One candidate at a time, calculations with MACE-MPA-0 in MACE determine the elastic constant C33 until one of 12 crystals that contain boron gives 268.5 GPa within 10.0 GPa. The following table gives the volume per atom of each candidate from earlier calculations.

| candidate | structure | volume per atom (Å³) |
|---|---|---|
| LuAl2BO6 | R32 | 9.51 |
| InB4Sb4P | I-4 | 19.30 |
| AlBAsN | P3m1 | 12.72 |
| In2BAsP2 | I-4m2 | 21.67 |
| AlBPN | P3m1 | 11.74 |
| Mg6Zn2BN | P4/mmm | 16.74 |
| CeB5C | P4mm | 9.51 |
| HfMnB | P-62m | 12.03 |
| AlB2AsP2 | P3m1 | 15.15 |
| AlB3As2N2 | P3m1 | 11.41 |
| NbV2B2C | P-3m1 | 10.41 |
| Al4B4Sb5As3 | P3m1 | 21.74 |

For crystals that contain boron, earlier results link a larger volume per atom to a lower elastic constant C33 in most cases. The choice of the next candidate follows this trend.

A calculation for AlB2AsP2, the first candidate, gives an elastic constant C33 of 214.5 GPa. Since the value lies below the target, the search picks AlBAsN, whose volume per atom of 12.72 Å³ is smaller. It gives 275.3 GPa. The search ends here, after two runs, with this crystal as the answer.